The question here is which biaxial strain in the (0001) plane gives GaBP2 (R3m) a volume per atom of 15.258 Å³, within 0.050 Å³. We calculate the volume per atom with PBEsol, using VASP. Only the settings -4.5, -3, -1.5 and 0 % are open to us for calculations.

We start at −3 % and obtain 14.876 Å³.

The current value is too low, and stretching a crystal usually gives it more volume. The next setting is therefore 0 %. It returns 15.625 Å³.

From a linear estimate based on the last two runs, we expect the target near −1.5 %. We run at −1.5 %, the closest available setting, and obtain 15.240 Å³.

At −1.5 % we obtain 15.240 Å³, which matches the target of 15.258 Å³ within the tolerance, after three runs in total.